**Target lattice parameter a of AlH3 (R-3c) and the pressure that yields it**

For AlH3 (R-3c), we vary the pressure until the lattice parameter a matches 4.17 Å within 0.01 Å. All runs use PBEsol in VASP 6.6.1. The available settings are limited to 0, 1.5, 3, 4.5 and 6 GPa.

Our starting point is 0 GPa, with a result of 4.33 Å. We know that pressure usually shortens the lattice parameters. As the present value is too high, the search continues with 3 GPa and obtains 4.21 Å. From a straight line through the two most recent runs, the target lies at roughly 4.0 GPa. At 4.5 GPa, the closest available setting, we find 4.17 Å. This lies within the tolerance of the target, and the search ends here.